**Searching crystals that contain zirconium for a target formation energy**

To determine which of 11 crystals that contain zirconium has a formation energy of -0.9156 eV/atom (tolerance 0.0700 eV/atom), successive LDA calculations were performed in Quantum ESPRESSO, one candidate at a time.

The mean nearest-neighbour distance of each candidate, as obtained in earlier calculations, appears in the table below.

```
candidate     structure  mean nearest-neighbour distance (Å)
ZrV2        cubic Laves                                2.685
ZrC           rock salt                                2.321
ZrHfTa2Si4           Pm                                2.510
ZrVSi2             Pmmm                                2.624
CaZrCo5Ni5         Cmm2                                2.383
ZrHf2Nb3N6         P3m1                                2.199
Zr3CN               R-3                                2.252
ZrSi2              Fddd                                2.627
ZrHfN2            P-6m2                                2.243
ZrTaN2            P-6m2                                2.198
ZrHfV2Si4            Pm                                2.468
```

The selection relied on a trend seen in earlier results for crystals that contain zirconium, in which a larger mean nearest-neighbour distance usually accompanies a higher formation energy.

The initial candidate was ZrHfV2Si4, whose formation energy came out at -0.6754 eV/atom.

Since the value was too high, CaZrCo5Ni5 was calculated next, its mean nearest-neighbour distance of 2.383 Å being smaller. The result was -0.0636 eV/atom.

The result for CaZrCo5Ni5 moved away from the target, contrary to the rule of thumb, which indicates that the mean nearest-neighbour distance is not the only factor. The search was nevertheless continued. To lower the value, a candidate with a smaller mean nearest-neighbour distance was selected. ZrHf2Nb3N6, with 2.199 Å, gave -1.8116 eV/atom.

Linear estimation from the two most recent results points to a mean nearest-neighbour distance of about 2.293 Å. Among the remaining crystals, ZrC, with 2.321 Å, is closest and gave -0.9370 eV/atom.

As the value lies within the tolerance, this is the crystal sought, found after four runs.